The question here: at what thickness of a film with (010) faces does the minimum direct gap of LiC (Immm) reach 2.743 eV, within 0.004 eV? We answer it with PBEsol+D3 calculations in SIESTA 5.4.2. The geometries come from an earlier relaxation with PBEsol. In this set of calculations, runs are possible at 7.2, 12.1, 16.9 and 21.7 Å and nowhere in between.

A first run at 12.1 Å comes out at 2.735 eV. That is too low, and one run cannot tell us which way to go, so we try 21.7 Å next. It gives 2.663 eV. Wrong direction. Going to the other side, at 7.2 Å, we get 2.745 eV. That is within the tolerance, so the search ends here after three runs.